At which share of In replaced by Al does Ga3InSeS3 (P3m1) reach an effective hole mass of 0.429 mₑ, within 0.004 mₑ? We determine this by PBE+D3(BJ) calculations with GPAW. Each run must use one of the settings 0, 33.3, 66.7 and 100 %. Other settings are not available.

The first run, at 33.3 %, gives 0.375 mₑ. That is too low. With one run we cannot tell which way to go, so a second run is made at 0 %. It gives 0.343 mₑ. Drawing a straight line through the last two results, we expect the target near 89 %. The closest setting we can use is 100 %. It gives 0.429 mₑ. The target is reached within the tolerance after three runs, and the search is complete.